Of 12 films that contain oxygen, one is sought whose ionisation energy is 5.86 eV, within 0.10 eV. Runs use HSE06 in the unnamed code, one candidate after another. Values of band gap for the candidates come from earlier calculations and are given below.

| candidate | crystal structure | film | band gap (eV) |
|---|---|---|---|
| YTaO4(110) | C2/c | 14.2 Å | 5.229 |
| YVO4(101) | I4_1/a | 13.7 Å | 4.671 |
| Mn2As2O7(110) | C2/m | 15.7 Å | 3.096 |
| TiO2(101) | I4_1/amd | 10.5 Å | 4.158 |
| SrCa4O5(010) | C2/m | 5.1 Å | 2.496 |
| TiZnO3(10-11) | R-3 | 16.7 Å | 4.647 |
| LaZnPO(100) | P4/nmm | 6.0 Å | 1.344 |
| GaBiO3(001) | Pcca | 19.8 Å | 3.048 |
| Sr2SnO4(110) | Cmce | 7.8 Å | 3.941 |
| LaTaO4(110) | Cmc2_1 | 3.8 Å | 5.568 |
| SrO2(100) | Cmcm | 7.7 Å | 3.880 |
| Ag2SO3(001) | P2_1/c | 14.1 Å | 3.708 |

Among films that contain oxygen, a larger band gap has mostly gone with a higher ionisation energy in earlier results. The search uses this as a guide, within films that contain oxygen.

The search starts with YVO4(101), whose ionisation energy comes out at 6.93 eV. That is too high, so next comes a crystal with a smaller band gap: SrO2(100), at 3.880 eV. It gives 5.08 eV. A straight line through the last two results puts the target at a band gap of about 4.214 eV. Of those left, TiO2(101) comes nearest (4.158 eV) and gives 8.55 eV. A straight line through the two latest results meets the target at a band gap of about 3.942 eV. Sr2SnO4(110) (3.941 eV) is the nearest still untried, and it gives 5.88 eV. The crystal matches the target of 5.86 eV, so no further crystals need checking.